Screening crystals of the WC type for a set value of c-axis thermal expansion coefficient at 300 K

The search concerns 11 crystals of the WC type. The aim is to find one with a c-axis thermal expansion coefficient at 300 K of 13.0 ×10⁻⁶/K ± 0.4 ×10⁻⁶/K, calculating the candidates one at a time with PET-OMAD-S in UPET.

For each candidate, the shear modulus is already available from previous calculations.

| candidate | shear modulus (GPa) |
|---|---|
| CdPt | 47.1 |
| LiPd | 40.7 |
| TaN | 199.5 |
| NbN | 187.1 |
| IrRu | 194.7 |
| VN | 257.5 |
| TiSe | 88.0 |
| MgPt | 26.5 |
| LiPt | 63.8 |
| MoC | 212.2 |
| TiS | 109.8 |

Previous results for crystals of the WC type relate the two properties. Those with a higher shear modulus mostly have a smaller c-axis thermal expansion coefficient at 300 K, and this directs the choice. The first candidate is LiPd. Its c-axis thermal expansion coefficient at 300 K comes out as 9.5 ×10⁻⁶/K. The value lies below the target. Next comes MgPt, which has a lower shear modulus, namely 26.5 GPa, and gives 13.2 ×10⁻⁶/K. The result matches the target of 13.0 ×10⁻⁶/K within the tolerance. This crystal is the one looked for.